# Determination of the pressure at which Re (hcp) attains a target Fermi velocity

The aim is to find the pressure at which the Fermi velocity of Re (hcp) equals 5.63 ×10⁵ m/s to within 0.01 ×10⁵ m/s. Calculations were performed with LDA (VWN) in FLEUR. Prior to these calculations, the crystal structures were relaxed with PBEsol. Calculations are available only at 0, 2, 4, 6 and 8 GPa.

The search starts at 0 GPa, with a result of 5.59 ×10⁵ m/s.

An end setting was used first and its value is too low. Only one side is left to search, and 2 GPa comes next, with 5.63 ×10⁵ m/s.

The result agrees with the target of 5.63 ×10⁵ m/s within the tolerance, so no further runs were made.